Question: which of 15 crystals of space group I-4 has a band gap of 2.107 eV, within 0.100 eV? The band gap is calculated for one candidate at a time with LDA in GPAW.

The table below lists the formation energy of each candidate, taken from earlier calculations.

```
candidate    formation energy (eV/atom)
Li2AlGaTe4                       −0.637
YInAg2Te4                        −0.421
BeSO4                            −2.173
MgCdGe2P4                        −0.206
Al2CdS4                          −1.068
ZnAl2Te4                         −0.416
In2CdSe4                         −0.529
YTaGe2O8                         −2.785
SrTiSnPbO6                       −2.616
ZnAlInS4                         −0.925
LiAl2AgS4                        −1.118
MgBeSi2As4                       −0.214
MgBePb2As4                       −0.055
AgAuHgSiTe4                      −0.049
MgZnCd2Te4                       −0.486
```

Within crystals of space group I-4, the formation energy and the band gap have tended to move in opposite directions: those with a higher formation energy mostly have a smaller band gap. This informs the choice. First up is SrTiSnPbO6, at 2.853 eV. Too high. Moving to a higher formation energy, the next candidate is BeSO4 (−2.173 eV/atom), which gives 7.057 eV. The result for BeSO4 moved away from the target, against the rule of thumb, so formation energy is not all that counts. The search continues. Next, AgAuHgSiTe4, picked for its higher formation energy of −0.049 eV/atom because the last value was too high. It returns 0.000 eV. The next choice follows a straight line through the last two results, which reaches the target at a formation energy near −0.683 eV/atom. Nearest remaining is Li2AlGaTe4 (−0.637 eV/atom), with 1.629 eV. A straight line through the last two results puts the target at a formation energy of about −0.810 eV/atom. Of the remaining candidates, ZnAlInS4 comes nearest (−0.925 eV/atom), and it gives 2.158 eV. That matches the target of 2.107 eV, and the search ends after five runs.